To find a band gap of 3.006 eV, within 0.100 eV, among 13 crystals of three elements, we evaluate the candidates one at a time with HSE03 in VASP 6.6.1. A prior relaxation with PBEsol supplies the crystal structures for these calculations.

We already know the mean atomic mass of every candidate and list it below.

\begin{tabular}{lrr}
\hline
candidate & structure & mean atomic mass (u) \\
\hline
Ag6TeO6 & R-3 & 67 \\
CsRbO2 & Imm2 & 63 \\
Ca3PbO & Pm-3m & 69 \\
ScGaN2 & R-3m & 36 \\
Hf4AlN3 & P6\_3/mmc & 98 \\
Hg4Se3S & P3m1 & 134 \\
CaTiO3 & R3m & 27 \\
GaIn3Te4 & I-42m & 116 \\
CeGeO4 & I4\_1/a & 46 \\
Ga2InSb3 & I-4m2 & 103 \\
MgZn3O4 & P3m1 & 36 \\
Cu2AuI3 & P3m1 & 117 \\
HfTiO4 & Pmc2\_1 & 48 \\
\hline
\end{tabular}

The search draws on a trend among crystals of three elements: in earlier results, those with a higher mean atomic mass mostly show a smaller band gap. For the first candidate, HfTiO4, the calculation gives 4.004 eV. That is too high, so the next candidate has a higher mean atomic mass: Ca3PbO, at 69 u. It gives 0.236 eV. The result falls short of the target. We turn to a crystal with a lower mean atomic mass, CsRbO2 with 63 u, and obtain 3.007 eV. This crystal fits the target of 3.006 eV, and the search concludes after three runs in total.